Which of the crystals that contain oxygen comes closest to the wanted effective electron mass

This page tracks a search through 9 crystals that contain oxygen for an effective electron mass of 1.570 mₑ within 0.050 mₑ, with each candidate calculated separately in VASP at the r2SCAN level. Earlier calculations already give the minimum direct gap of each candidate, as listed in the table below.

| candidate | minimum direct gap (eV) |
|---|---|
| MgCdSn2O4 (Pm) | 1.434 |
| Zn4SiGeO8 (P3m1) | 2.580 |
| RbCaCO3F (P-6m2) | 4.965 |
| WPbO4 (P2_13) | 4.873 |
| ZnSnO3 (Amm2) | 0.898 |
| Sr2MgSn2O7 (P-42_1m) | 2.892 |
| AlGaO3 (I4/mcm) | 1.070 |
| BaSrPt2O6 (P-6m2) | 2.305 |
| Ti2SiGeO8 (Imm2) | 1.927 |

The choice is guided by a pattern seen in earlier results for crystals that contain oxygen: a larger minimum direct gap mostly comes with a larger effective electron mass.

The search begins with AlGaO3, at 0.211 mₑ.

Below target. The next choice is Sr2MgSn2O7, with a larger minimum direct gap of 2.892 eV. Its result is 0.419 mₑ.

Because the result is too low, we choose WPbO4 next, whose minimum direct gap of 4.873 eV is larger. Its value is 3.042 mₑ.

The search is closed without a match. In the course of three runs, the computed results and the search rule together indicated that the crystal we want should have a minimum direct gap between 2.892 eV and 4.873 eV, yet none of the candidates still left to try has a minimum direct gap in that span. The closest we came was with Sr2MgSn2O7, at 0.419 mₑ.